Aim: to find the share of Si replaced by Ge at which the density of Si (Ia-3) reaches 3.043 g/cm³, within 0.200 g/cm³. Method: PBEsol calculations in GPAW. Only the settings 0, 25, 62.5, 87.5 and 100 % are available for the calculations.

At 87.5 % the first result is 5.417 g/cm³. With the result above the target and only one point available, a probe at 62.5 % follows and yields 4.694 g/cm³. A straight line through the last two runs reaches the target at about 5 %. The nearest available setting is 0 %, which gives 2.583 g/cm³. On a linear estimate the target lies at about 14 %. Of the settings available, 25 % is nearest. It gives 3.481 g/cm³. No setting meets the tolerance. The target of 3.043 g/cm³ lies between the results for the neighbouring settings 0 % and 25 %, but neither result is close enough. The nearer is 25 %, with 3.481 g/cm³. A straight line between the two results reaches the target at about 13 %.

The table below records every run in the sequence in which it was made.

```
share replaced (%)  density (g/cm³)
87.5                          5.417
62.5                          4.694
0                             2.583
25                            3.481
```